Biaxial strain in the (010) plane as a means to set the minimum direct gap of Bi2Se3 (Pnma)

This section finds the biaxial strain in the (010) plane at which Bi2Se3 (Pnma) has a minimum direct gap of 0.59 eV, within 0.02 eV. The runs use PBE+D3(BJ) in VASP. Values can be obtained at -4.5, -3, -1.5 and 0 %, but not in between.

The search starts at 0 %. This gives 0.92 eV. Too high a result at the end of the range leaves only one direction open. The first run gave such a result. The next run therefore uses -3 %. It yields 0.74 eV.

A straight line through the last two points crosses the target at about -5.5 %. The run at -4.5 %, the nearest setting, gives 0.59 eV. This is within the tolerance. The search ends here.

The table below lists all runs in the order in which they were made.

\begin{tabular}{lr}
\hline
strain (\%) & minimum direct gap (eV) \\
\hline
0 & 0.92 \\
-3 & 0.74 \\
-4.5 & 0.59 \\
\hline
\end{tabular}